This entry tracks a search for the share of Ge replaced by Sn that brings the lattice parameter c of SiGe3 (R3m) to 7.24 Å, within 0.04 Å, using PBE calculations in the unnamed code. Calculations are available only at the following settings: 0, 33.3, 66.7, 83.3 and 100 %.

A first calculation at 0 % yields 6.95 Å. The first run sat at one end of the available settings and its value came out too low. That leaves only the settings on one side, so the next run uses 66.7 %, which gives 7.52 Å.

A straight line through the last two runs reaches the target at about 34 %. The nearest available setting is 33.3 %, which gives 7.25 Å. That meets the target within the tolerance, which ends the search after three runs.

The following table gathers the runs described above, listed in the sequence in which they were made.

```
share replaced (%),c (Å)
0,6.95
66.7,7.52
33.3,7.25
```